**Screening crystals of space group P-4m2 for a chosen elastic constant C44**

Let's find a crystal among 11 crystals of space group P-4m2 whose elastic constant C44 is 17 GPa, within 3 GPa. We run UPET with PET-MAD-S 1.6 on one candidate at a time. Each candidate's mean nearest-neighbour distance is already known from earlier calculations, and the table collects them:

| candidate | mean nearest-neighbour distance (Å) |
|---|---|
| GePb3 | 2.8300 |
| AlBN2 | 1.6925 |
| Al3Ga3Cd2 | 2.9305 |
| Ge3C | 2.1589 |
| AlGa3P4 | 2.3617 |
| Co2NF | 1.8484 |
| Ca3Zr3In2N2 | 2.4891 |
| RbInPbP2 | 2.9232 |
| Al3GaSb4 | 2.6719 |
| GaInP2 | 2.4245 |
| Ca2CdSe2F2 | 2.4817 |

We can use a trend from earlier results: among crystals of space group P-4m2, when the mean nearest-neighbour distance goes up, the elastic constant C44 mostly goes down. So when the elastic constant C44 should be lower, we pick a candidate whose mean nearest-neighbour distance is larger.

1. We start with Ca2CdSe2F2, and its elastic constant C44 comes out as 27 GPa.
2. Too high. Ca3Zr3In2N2, whose mean nearest-neighbour distance is 2.4891 Å, is larger in mean nearest-neighbour distance and gives 60 GPa.
3. That went the wrong way: Ca3Zr3In2N2 took us away from the target. The mean nearest-neighbour distance is only a rough guide. To lower the result, we choose GePb3, whose mean nearest-neighbour distance of 2.8300 Å is larger. The calculation gives 18 GPa.

This result is close enough to 17 GPa, which makes it the crystal we were after.